The target is a band gap of 3.34 eV for Sr3Hf2O7 (I4/mmm), with a tolerance of 0.01 eV. The strain along [110] under uniaxial stress is varied, and each setting is calculated with LDA in SIESTA. Before these calculations, the structures had been relaxed with PBE. Only the values -2.4, -1.2, 0, +1.2 and +2.4 % can be sampled in the calculations.

The starting point is 0 %. It gives 3.46 eV. The value is too high. With one run, the direction is not yet known. A second run at +1.2 % gives 3.41 eV.

A straight line through the last two runs reaches the target at about +2.9 %. The nearest available setting is +2.4 %, which gives 3.34 eV. This result lies close enough to the target of 3.34 eV. The search stops after three runs.